Which pressure gives Sc3InB (Pm-3m) a mean nearest-neighbour distance of 2.42 Å, within 0.01 Å? Runs with AM05 in Quantum ESPRESSO 7.5 are used to find it. Runs are available only at 0, 3, 6 and 12 GPa.

The search starts at 3 GPa. The result is 2.48 Å. The last result was too high. The next setting was chosen on the side indicated by a known effect. That effect is that pressure usually brings the atoms closer together. With 6 GPa, the value is 2.46 Å. From a straight line through the last two runs, the target lies at about 12.0 GPa. At 12 GPa, the nearest setting, the result is 2.41 Å. No further runs are needed. The tolerance is met.